## Searching crystals of space group R-3m for a chosen maximum zone-centre phonon frequency without LO shift

We look for a crystal with a maximum zone-centre phonon frequency without LO shift of 521.8 cm⁻¹ within 10.0 cm⁻¹ among 13 crystals of space group R-3m. Each candidate gets its own PET-OMat-S calculation in UPET 0.3.1. For each candidate, the table gives the bulk modulus known from earlier calculations.

```
candidate,bulk modulus (GPa)
MgSnN2,149
IrRuSi4,174
Li3PdRu3O8,101
LaMg2Pt9,161
Ta4Nb3C7,302
LaMg2Co9,111
Li2NiAg4Pt,88
Al4Sn,58
Li4AsCl,19
Sc4GaN5,198
NiIr3Si8,168
Nb2Ru3N5,287
PdRuSi4,146
```

For crystals of space group R-3m, earlier results link a higher bulk modulus mostly to a higher maximum zone-centre phonon frequency without LO shift. We pick candidates with this in mind.

The first candidate is Al4Sn, and its maximum zone-centre phonon frequency without LO shift comes out as 310.7 cm⁻¹. The value lies below the target, so the next candidate has a higher bulk modulus: IrRuSi4 at 174 GPa, giving 347.2 cm⁻¹. Too low, so we turn to a higher bulk modulus and pick Nb2Ru3N5 (287 GPa). The result is 520.0 cm⁻¹. With this the target 521.8 cm⁻¹ is reached, and this crystal is our answer. The search uses three runs.